The task is to find the pressure at which PbTiO3 (cubic perovskite) has a density of 8.67 g/cm³, within 0.03 g/cm³. Calculations with PBEsol in the unnamed plane-wave code provide the answer. Only the settings 0, 4, 8 and 16 GPa are available for runs.

A first calculation at 16 GPa gives 8.98 g/cm³.

The current value is too high. From physics we know that pressure raises the density, so 4 GPa is the sensible next choice. It yields 8.53 g/cm³.

Drawing a straight line through the last two results puts the target near 7.7 GPa. The run at 8 GPa, the nearest setting, gives 8.69 g/cm³.

This lies within the tolerance, so the search stops.